## The effective hole mass of crystals of three elements and the search for a target value

Which of 10 crystals of three elements has an effective hole mass of 0.216 mₑ, within 0.030 mₑ? The effective hole mass is calculated with rSCAN in GPAW 26.7.0, one candidate at a time. The structures used here had earlier been relaxed with r2SCAN+D3(BJ). Earlier calculations give the minimum direct gap of each candidate, as listed below.

| candidate | structure | minimum direct gap (eV) |
|---|---|---|
| Mo2Se3S | P3m1 | 1.166 |
| Ga2TeSe | P-6m2 | 0.467 |
| Al2TeSe | R3m | 1.788 |
| Ga2TeSe | P6_3mc | 0.883 |
| BiClO | P4/nmm | 3.427 |
| In2TeSe | P6_3mc | 0.543 |
| Ga2TeSe | R3m | 0.881 |
| Al2TeSe | P-6m2 | 1.624 |
| In2TeSe | R3m | 0.527 |
| ScAlSe3 | P3m1 | 1.799 |

Earlier results for crystals of three elements link minimum direct gap and effective hole mass: where the minimum direct gap is larger, the effective hole mass is mostly larger. This rule guides the search.

The first candidate is Ga2TeSe (P6_3mc), and its effective hole mass comes out as 0.275 mₑ. Too high, so the search moves to a smaller minimum direct gap. In2TeSe (R3m), at 0.527 eV, gives 0.186 mₑ. This crystal meets the target within the tolerance, which ends the search.